### Control of the density of states near the Fermi level of Ti2ZnSi (Pmmm) by the share of Ti replaced by Ta

Which share of Ti replaced by Ta gives Ti2ZnSi (Pmmm) a density of states near the Fermi level of 0.759 states/eV per atom, within 0.020 states/eV per atom? Runs with AM05 in SIESTA 5.4.2 settle the question. Calculations are available only at the following settings: 0, 25, 50, 75 and 100 %.

The search begins at 50 %, with a result of 0.548 states/eV per atom. The result lies below the target, and one run cannot show which way to move. The run at 100 % gives 0.426 states/eV per atom. The last step led away from the target. At 25 %, on the other side, the value is 0.649 states/eV per atom. The direction was right and the distance too short. At 0 %, the value is 0.749 states/eV per atom. The target of 0.759 states/eV per atom is thus met within the tolerance, and the search stops here.

The following table gives every run in order of execution.

| share replaced (%) | DOS within 0.4 eV of the Fermi level (states/eV per atom) |
|---|---|
| 50 | 0.548 |
| 100 | 0.426 |
| 25 | 0.649 |
| 0 | 0.749 |